Search among crystals that contain cadmium for a given formation energy

Among 9 crystals that contain cadmium, the search looks for a formation energy of -1.143 eV/atom, within 0.050 eV/atom. Each candidate is calculated in turn with r2SCAN in VASP 6.6.1.

The mean nearest-neighbour distance of each candidate, known from earlier calculations:

\begin{tabular}{lrr}
\hline
candidate & structure & mean nearest-neighbour distance (Å) \\
\hline
Mg2ZnCdO4 & P4/mmm & 2.2014 \\
CdPbTe2 & R3m & 2.9136 \\
Li2CdGeTe4 & I-42m & 2.6666 \\
Cd3PbS4 & R3m & 2.5804 \\
MgCdGePbO6 & R3 & 1.9824 \\
Cd4TeSeS2 & I-4m2 & 2.7306 \\
Rb5Cd2As3 & I4/mmm & 3.2778 \\
Cd3Te2Se & C2/m & 2.9170 \\
Mg2ZnCd3S6 & P2/m & 2.5423 \\
\hline
\end{tabular}

Earlier results show a pattern for crystals that contain cadmium. Those with a larger mean nearest-neighbour distance mostly also have a higher formation energy, which guides the next pick. Calculated first, Mg2ZnCdO4 has a formation energy of -2.092 eV/atom. That is too low, so a crystal with a larger mean nearest-neighbour distance is next: Cd4TeSeS2, at 2.7306 Å. It gives -0.572 eV/atom. A linear estimate gives a mean nearest-neighbour distance of about 2.5318 Å. The closest remaining candidate is Mg2ZnCd3S6, at 2.5423 Å, with -0.988 eV/atom. Outcome: no match. The results and the search rule set a window for mean nearest-neighbour distance from 2.2014 Å to 2.5423 Å. No untried candidate lies in the window. The closest result was -0.988 eV/atom, for Mg2ZnCd3S6.